The aim is to find, among 11 crystals with the fluorite structure, one with a volume per atom of 17.81 Å³ to within 0.40 Å³. Each candidate is calculated in turn with PBEsol in GPAW. The following table gives the known mean atomic mass for all candidates.

| candidate | mean atomic mass (u) |
|---|---|
| RhMo2 | 98.27 |
| PtW2 | 187.59 |
| HfO2 | 70.16 |
| TaSi2 | 79.04 |
| NiGe2 | 67.98 |
| SnF2 | 52.24 |
| CrH2 | 18.00 |
| CuW2 | 143.74 |
| WSi2 | 80.00 |
| TiO2 | 26.62 |
| ZrH2 | 31.08 |

Earlier results for crystals with the fluorite structure show that those with a higher mean atomic mass mostly have a larger volume per atom. This guides the choice of candidates. The first result, for NiGe2, is 15.18 Å³. Since the value is below the target, we turn to RhMo2, with a higher mean atomic mass of 98.27 u. It returns 17.33 Å³. The value is short of the target, so we pick CuW2, whose mean atomic mass is higher at 143.74 u. The calculation gives 15.92 Å³. Contrary to the rule of thumb, the result for CuW2 is further from the target. So the mean atomic mass does not fully determine the outcome. The search goes on. Since the value is below the target, we turn to PtW2, with a higher mean atomic mass of 187.59 u. It returns 18.14 Å³. That meets the target of 17.81 Å³ within the tolerance. The search ends here, after four runs.